A search among crystals that contain cadmium for a given effective hole mass: progress report

We are looking for a crystal among 11 crystals that contain cadmium whose effective hole mass is 0.504 mₑ, to within 0.030 mₑ. Each candidate is calculated with LDA in VASP, one after the other. Before these calculations, the structures had already been relaxed with r2SCAN. Previous calculations supply the band gap of each candidate. They are summarised in the following table.

| candidate | structure | band gap (eV) |
|---|---|---|
| MgCdSi2P4 | I-4 | 1.4 |
| Ga2CdS4 | Ama2 | 0.9 |
| ZnCd7Se8 | P3m1 | 0.4 |
| Cd8Te7Se | Pmm2 | 0.3 |
| BeCdSeS | Pmm2 | 1.4 |
| MgCdSeS | Pmm2 | 1.4 |
| Ba2CdGe2O7 | P-42_1m | 2.8 |
| Ba2CdSe2F2 | P-4m2 | 1.7 |
| MgCd7Se8 | P3m1 | 0.5 |
| CaMg2ZnCd2Se6 | Cm | 1.3 |
| ZnCd2Te2Se | Imm2 | 0.3 |

Within crystals that contain cadmium, earlier results link a larger band gap to a larger effective hole mass in most cases. This relation shapes the choice of candidates. The first candidate is ZnCd7Se8, and its effective hole mass comes out as 0.127 mₑ. Since the value is too low, we picked Ga2CdS4, which has a larger band gap of 0.9 eV. The result is 0.510 mₑ. The result lies close enough to 0.504 mₑ, which makes this crystal the one we wanted. The search ended after two runs.